Finding the pressure that gives TeI2 (rutile) a target density

Which pressure brings the density of TeI2 (rutile) to 4.54 g/cm³, within 0.03 g/cm³? The answer is sought with PBE+D3(BJ) in ABINIT. Calculations are available only at the following settings: 0, 0.5, 1 and 2 GPa.

A first calculation at 0.5 GPa yields 4.74 g/cm³.

So far the result is too high. It is known that pressure raises the density. The search therefore continues with 0 GPa and obtains 4.54 g/cm³.

The run at 0 GPa gives 4.54 g/cm³, which meets the target. That ends the search after two runs.